### Debye temperature across crystals that contain tantalum

Search among 14 crystals that contain tantalum for one with a Debye temperature of 284.2 K, with a tolerance of 10.0 K. The Debye temperature of each candidate is calculated in turn, with r2SCAN in the unnamed plane-wave code. From earlier runs, the mean nearest-neighbour distance of each candidate is as follows.

```
candidate     structure  mean nearest-neighbour distance (Å)
TaRuGe           P4/nmm                                 2.61
TaNiSi     half-Heusler                                 2.44
Ta3Ru2W          P4/mmm                                 2.73
Ti2TaRu3         P4/mmm                                 2.67
TaVN2              Imm2                                 2.12
TaNb2CN2          P-6m2                                 2.22
Ta2Nb3             R-3m                                 2.82
TaSi2            P6_222                                 2.57
Hf3TaSiC           Aem2                                 2.52
TaMoN              P3m1                                 2.14
Ta3WC2             P3m1                                 2.17
TaAgO3             R-3c                                 2.08
TiTaRuW           F-43m                                 2.72
TaNbW2Si8           P-1                                 2.63
```

For crystals that contain tantalum, past results show a larger mean nearest-neighbour distance usually together with a lower Debye temperature. Candidates are picked accordingly.

1. For TaVN2, the first candidate, the calculated Debye temperature is 739.1 K.
2. Too high. Next is Ta2Nb3, which has a larger mean nearest-neighbour distance (2.82 Å), giving 267.1 K.
3. The two most recent results, joined by a straight line, point to a mean nearest-neighbour distance of roughly 2.79 Å. Ta3Ru2W, with 2.73 Å, is the nearest remaining candidate, and its calculation gave 325.7 K.

Result of this search: none. From the three runs and the rule that steered them, the wanted crystal should have a mean nearest-neighbour distance of at least 2.73 Å and at most 2.82 Å. Checking the untried candidates turned up none in that range. Of the results obtained, the closest was Ta2Nb3's, 267.1 K.